The question is which share of Ge replaced by Sn brings the mean nearest-neighbour distance of Ge3N4 (P6_3/m) to 1.86 Å, within 0.01 Å. Each run uses r2SCAN in the unnamed plane-wave code. The search is limited to runs at 0, 33.3, 66.7, 83.3 and 100 %.

Starting at 0 % gives 1.83 Å. The first run sat at the edge of the settings and fell short. Only one side is left to try. 66.7 % comes next and yields 1.92 Å. A straight line through the last two runs reaches the target at about 22 %. The nearest available setting, 33.3 %, gives 1.86 Å. That meets the target of 1.86 Å within tolerance. The search stops here, after three runs.

The table below lists each run in the order it was made.

```
share replaced (%)  mean nearest-neighbour distance (Å)
0                                                  1.83
66.7                                               1.92
33.3                                               1.86
```